The aim is to find, among 11 crystals that contain titanium, one with an elastic constant C33 of 194.18 GPa, within 10.00 GPa. Candidates are calculated one after the other with r2SCAN in the unnamed code. Previous calculations provide the following formation energy for the candidates.

| candidate | structure | formation energy (eV/atom) |
|---|---|---|
| TiAgPt2 | P-6m2 | −0.45 |
| Ti2Pt2SiGe | P-4m2 | −1.02 |
| HfTiC2 | I4_1/amd | −1.04 |
| ScTiN2 | P4/mmm | −2.04 |
| TiCu | P4/mmm | −0.04 |
| TiTaRu2 | P4/mmm | −0.61 |
| TiGa2Ag | I-4m2 | −0.15 |
| TiCuAg | P3m1 | 0.14 |
| HfTiC2 | P4/nmm | −1.04 |
| HfTiGe2 | P4/mmm | −0.59 |
| Ti2Al5Mo | P4/mmm | −0.37 |

For crystals that contain titanium, earlier results link a higher formation energy to a lower elastic constant C33 in most cases. Candidates are chosen with this in mind.

Run 1: HfTiC2 (P4/nmm), with an elastic constant C33 of 520.08 GPa.

Since the value is above the target, the search moves to a higher formation energy. TiCuAg, at 0.14 eV/atom, yields 191.81 GPa.

With 191.81 GPa, TiCuAg meets the target. The search ends after two runs.